To find which of 14 crystals that contain silicon has an effective electron mass of 0.256 mₑ within 0.020 mₑ, candidates are calculated singly with r2SCAN+rVV10 in VASP.

Below is the minimum direct gap of each candidate, taken from earlier calculations.

<table>
<tr><th>candidate</th><th>structure</th><th>minimum direct gap (eV)</th></tr>
<tr><td>Si3N4</td><td>P6_3/m</td><td>5.17</td></tr>
<tr><td>SiSnC2</td><td>P-4m2</td><td>2.34</td></tr>
<tr><td>Mg2SiGeO6</td><td>R3</td><td>5.68</td></tr>
<tr><td>TaCoSi</td><td>half-Heusler</td><td>1.88</td></tr>
<tr><td>SiPbC2</td><td>P-4m2</td><td>1.17</td></tr>
<tr><td>Si5Sn</td><td>P2_1/m</td><td>0.43</td></tr>
<tr><td>SiSeS</td><td>P3m1</td><td>1.78</td></tr>
<tr><td>HfSiC2</td><td>P6_3mc</td><td>1.35</td></tr>
<tr><td>AlSiSe</td><td>R-3m</td><td>2.06</td></tr>
<tr><td>SiPbTeC</td><td>R3m</td><td>0.69</td></tr>
<tr><td>GeSiC2</td><td>P-4m2</td><td>2.13</td></tr>
<tr><td>Si7Sn</td><td>I-42m</td><td>0.77</td></tr>
<tr><td>HfSi2GeO8</td><td>Pmm2</td><td>3.91</td></tr>
<tr><td>SiS2</td><td>Ibam</td><td>3.45</td></tr>
</table>

For crystals that contain silicon, earlier results link the minimum direct gap to the effective electron mass: where the minimum direct gap is larger, the effective electron mass is mostly larger. The choice of candidates follows this.

The search starts with HfSi2GeO8, which gives 0.432 mₑ. This is too high, so a crystal with a smaller minimum direct gap is next: SiS2, at 3.45 eV. It gives 0.862 mₑ. With SiS2, the result moves the wrong way despite the rule of thumb, so the minimum direct gap does not explain everything. The search proceeds. With the value too high, the next candidate is SiPbTeC, with a smaller minimum direct gap (0.69 eV). It yields 0.277 mₑ. A linear estimate from the last two results gives a minimum direct gap of about 0.59 eV. Of the remaining candidates, Si5Sn (0.43 eV) is closest. It yields 0.265 mₑ. This is the crystal that was looked for, and the search ends.